Which of 11 crystals of four elements has a maximum zone-centre phonon frequency without LO shift of 356.2 cm⁻¹, within 20.0 cm⁻¹? The maximum zone-centre phonon frequency without LO shift is calculated for one candidate at a time, with PET-OMat-S in UPET 0.3.1. For each candidate, the volume per atom was calculated earlier. These values appear below.

| candidate | volume per atom (Å³) |
|---|---|
| HfTi2C2N (I4mm) | 10.9 |
| NiSnP2O8 (C2/m) | 11.7 |
| NiPdRu2Si8 (P2/m) | 15.0 |
| Zr3HfC2N2 (Pmm2) | 12.5 |
| Zn2AuIrGe2 (R3m) | 18.5 |
| TiTaSi3Ge (C2) | 14.9 |
| Cd2Pb3SeS4 (R3m) | 25.0 |
| Ti2CoAuP2 (Pmn2_1) | 14.2 |
| Co2NiIrAs2 (P-62m) | 13.1 |
| BeGeAsP (R3m) | 18.9 |
| GaNi2Cu2Ag3 (Pmmm) | 14.1 |

Among crystals of four elements, a larger volume per atom mostly goes with a lower maximum zone-centre phonon frequency without LO shift, according to earlier results. The search made use of this.

Zr3HfC2N2 is calculated first. Its maximum zone-centre phonon frequency without LO shift comes out as 582.1 cm⁻¹. This exceeds the target. NiPdRu2Si8 is chosen next, since its volume per atom of 15.0 Å³ is larger. The result is 363.1 cm⁻¹. This crystal is the one sought. The search needed two runs in total.